Selecting from crystals of space group I-4m2 by maximum zone-centre phonon frequency without LO shift

Among 13 crystals of space group I-4m2, we seek one with a maximum zone-centre phonon frequency without LO shift of 1026.2 cm⁻¹ ± 20.0 cm⁻¹, computing candidates in turn with PBE using SIESTA. Each candidate's volume per atom, taken from earlier calculations, is listed in the table.

| candidate | volume per atom (Å³) |
|---|---|
| HfTiO4 | 13.0 |
| ZrSi2GeO8 | 10.6 |
| Cd2HgSe3 | 29.6 |
| GeSb2S4 | 24.2 |
| Cd2HgTe3 | 35.9 |
| AlSb2AsP2 | 27.3 |
| Mg2ZnSe2S | 25.1 |
| Sc2GeSe4 | 24.2 |
| Mg2HgTe2Se | 32.9 |
| B3Sb2As | 17.2 |
| Cd2HgS3 | 25.9 |
| AlIn2As3 | 27.8 |
| GaTlF4 | 19.0 |

For crystals of space group I-4m2, earlier results link a larger volume per atom mostly to a lower maximum zone-centre phonon frequency without LO shift. This guides the selection.

The calculation begins with B3Sb2As and yields 638.5 cm⁻¹. Since the value lies below the target, we turn to ZrSi2GeO8, whose volume per atom is smaller at 10.6 Å³. It gives 1016.0 cm⁻¹. This crystal fulfils the requirement, and the search is complete after two runs.